The aim was to find which of 14 films with (0001) faces has a work function of 3.78 eV to within 0.06 eV. Candidates were calculated one after another with Quantum ESPRESSO 7.5 at the PBEsol level.

Below, the mean nearest-neighbour distance known from earlier calculations is tabulated for each of the candidates.

| candidate | crystal structure | film | mean nearest-neighbour distance (Å) |
|---|---|---|---|
| Cu9Au2Pt(0001) | P-3m1 | 6.4 Å | 2.567 |
| Al3Cu2(0001) | P-3m1 | 15.0 Å | 2.470 |
| NiPt2(0001) | CdI2 type | 19.4 Å | 2.576 |
| Hf2Ti9In(0001) | – | 7 Å, Hf at the surface | 2.835 |
| In(0001) | P6_3/mmc | 5.4 Å | 3.297 |
| Zr3Nb2(0001) | – | 13 Å, Nb at the surface | 2.972 |
| ZrCu2P2(0001) | P-3m1 | 6.1 Å | 2.297 |
| WPb2(0001) | P6_222 | 5.0 Å | 2.793 |
| LiAu(0001) | – | 10 Å, Au at the surface | 2.584 |
| Mg(0001) | hcp | 10.3 Å | 3.179 |
| Sc(0001) | hcp | 20.3 Å | 3.137 |
| TaSi2(0001) | P6_222 | 6.6 Å | 2.586 |
| Mo6SiSn(0001) | – | 9 Å, Si at the surface | 2.638 |
| La(0001) | P6_3/mmc | 20.6 Å | 3.554 |

Earlier results for films with (0001) faces show that those with a larger mean nearest-neighbour distance mostly have a smaller work function. This trend was used to guide the choice of candidates.

The calculation for TaSi2(0001), chosen as the first candidate, yielded 4.28 eV.

Since the value exceeded the target, Hf2Ti9In(0001), with a larger mean nearest-neighbour distance of 2.835 Å, was calculated next, yielding 4.34 eV.

With Hf2Ti9In(0001), the result departed from the target despite the rule of thumb, so the mean nearest-neighbour distance is evidently not decisive on its own. The search was then continued. Since the value exceeded the target, Mg(0001), with a larger mean nearest-neighbour distance of 3.179 Å, was calculated next, yielding 3.80 eV.

Agreement within the tolerance was thereby obtained, and the search among the crystals was ended after three runs.